Calculations with PBE in VASP are used to find a pressure for BaCaSeO (P4/mmm). At that setting, the mean nearest-neighbour distance should equal 2.7791 Å within 0.0040 Å. The choice of setting is limited. A run can be made at 0, 1.5, 3 and 4.5 GPa only.

A first calculation at 0 GPa yields 2.8287 Å. So far the result is too high. It is known that pressure usually brings the atoms closer together. The search therefore moves to 1.5 GPa. The value there is 2.8081 Å.

Drawing a straight line through the last two points, we expect the target near 3.6 GPa. The run at 3 GPa, the nearest setting, gives 2.7892 Å. A straight line through the two latest results suggests about 3.8 GPa. Since 4.5 GPa is the nearest setting, we run there. It gives 2.7717 Å. Neither 3 GPa nor 4.5 GPa gives a result within the tolerance, although the target of 2.7791 Å lies between them. No other setting lies in between. The closest result is 2.7717 Å, from 4.5 GPa. A straight line between the two points meets the target near 3.9 GPa.